This entry follows a search among 10 crystals that contain aluminium for a band gap of 0.83 eV, to within 0.10 eV. Each candidate was calculated in turn with LDA in PySCF 2.15.1. The geometries used here come from an earlier relaxation with PBE, not with the method that produced the tabulated values.

For each candidate the mean atomic mass is already known. It is listed here.

```json
[
  {"candidate": "AlIn2As2P (Cm)", "mean atomic mass (u)": 72.9},
  {"candidate": "YAlO3 (R32)", "mean atomic mass (u)": 32.8},
  {"candidate": "NbAlPb2O6 (P4/mmm)", "mean atomic mass (u)": 63.0},
  {"candidate": "AlInSbP (Pmm2)", "mean atomic mass (u)": 73.6},
  {"candidate": "GaAlP2 (P3m1)", "mean atomic mass (u)": 39.7},
  {"candidate": "Al2SbP (F-43m)", "mean atomic mass (u)": 51.7},
  {"candidate": "Al3In3Sb2AsP3 (Pmm2)", "mean atomic mass (u)": 69.7},
  {"candidate": "AlGa2As3 (P3m1)", "mean atomic mass (u)": 65.2},
  {"candidate": "LaAlO3 (P6_3/mmc)", "mean atomic mass (u)": 42.8},
  {"candidate": "Al3In3SbAs2P3 (Pm)", "mean atomic mass (u)": 65.8}
]
```

The choice is guided by earlier results for crystals that contain aluminium. In these, crystals with a higher mean atomic mass mostly have a smaller band gap.

First in line is Al3In3Sb2AsP3. Its band gap is 0.00 eV.

The result lies below the target. We therefore moved to a lower mean atomic mass and tried AlGa2As3 (65.2 u), which gives 0.33 eV.

A straight-line estimate through the last two results lands at a mean atomic mass of about 58.4 u. Since NbAlPb2O6, at 63.0 u, is closest among the rest, it was run next and gave 0.90 eV.

That settles it. This crystal is the one looked for, after three runs in total.